We look among 14 crystals of space group I-4m2 for a Young's modulus of 200 GPa within 6 GPa, calculating one candidate after another with MACE-MPA-0 in MACE. The table lists the mean nearest-neighbour distance of every candidate, as known from earlier calculations.

| candidate | mean nearest-neighbour distance (Å) |
|---|---|
| Fe2CoNi | 2.49 |
| TaNbB2O8 | 1.58 |
| In2BAsP2 | 2.36 |
| GdYSi4 | 2.58 |
| HfGeO4 | 1.95 |
| AlCu2Pt | 2.63 |
| TiTaO4 | 2.01 |
| TaNbAl2O8 | 1.80 |
| ZnNiPCl | 2.36 |
| TaNbGa2O8 | 1.86 |
| MnNi2Pd | 2.61 |
| LaTaSi2O8 | 1.76 |
| YNbSi2O8 | 1.74 |
| Mg3Hg2Se5 | 2.63 |

Guide: for crystals of space group I-4m2, earlier results show a lower Young's modulus mostly where the mean nearest-neighbour distance is larger.

First: TaNbB2O8, giving 342 GPa. The result is too high. In2BAsP2, with the larger mean nearest-neighbour distance of 2.36 Å, follows and gives 46 GPa. By a straight line through the last two results, the target lies at a mean nearest-neighbour distance of about 1.95 Å, so HfGeO4 (1.95 Å) is next: 167 GPa. Linear estimate from the last two results: mean nearest-neighbour distance about 1.84 Å. Closest remaining: TaNbGa2O8 at 1.86 Å, result 197 GPa. So this crystal is the one sought.